We want to find, among 11 films that contain aluminium, a crystal with an ionisation energy of 4.293 eV, allowing 0.040 eV either way. The ionisation energy is calculated one candidate after another with PBE in GPAW 26.7.0.

The band gap of every candidate is already known from earlier calculations, and the values are collected in the following table.

```
candidate          crystal structure    film  band gap (eV)
Al2SbP(11-20)                    R3m  12.4 Å            0.6
AlGa3SbAs3(11-20)               P3m1   4.1 Å            1.7
AlBAs2(11-20)                    R3m   5.5 Å            0.5
Al3Ga2Sb5(010)                    Cm   4.4 Å            1.2
AlGa4As5(100)                    I-4  13.6 Å            0.9
AlGa2Sb2As(11-20)               P3m1   4.3 Å            1.3
AlB2N3(100)                     Imm2   6.8 Å            2.2
Al2InP3(11-20)                  P3m1   4.0 Å            2.2
Al4InSb5(100)                   Imm2   4.5 Å            1.4
Al2CuAgO4(11-20)               P-6m2   4.4 Å            1.0
Al2InAs3(11-20)                 P3m1   6.2 Å            0.5
```

Among films that contain aluminium, earlier results show that a larger band gap mostly goes with a higher ionisation energy. This trend helps us decide which candidate to try next.

1. The first candidate is AlGa4As5(100), and its ionisation energy comes out as 4.453 eV.
2. We are above the target and therefore move to a smaller band gap. For Al2SbP(11-20), at 0.6 eV, we find 4.881 eV.
3. Contrary to our rule of thumb, Al2SbP(11-20) takes us further from the target. Clearly the band gap does not decide everything, and the search goes on. We are above the target and therefore move to a smaller band gap. For AlBAs2(11-20), at 0.5 eV, we find 4.308 eV.

The result meets the condition, so this is the crystal sought, found after three runs.